At which share of Ge replaced by As does the lattice parameter a of Si3Ge (P3m1) hit 3.904 Å, within 0.001 Å? We find out by running PBE calculations in the unnamed plane-wave code. The settings available for runs are 0, 5.56, 11.11 and 25 %, and only those.

We start at 11.11 % and get 3.900 Å. Since the result is too low and a single run gives no direction, we add a run at 0 %, which gives 3.896 Å. From the last two runs, a linear estimate lands at about 22.2 %. The closest setting we can use is 25 %. Result: 3.904 Å. This one is within tolerance. 25 % gives 3.904 Å against a target of 3.904 Å, found in three runs.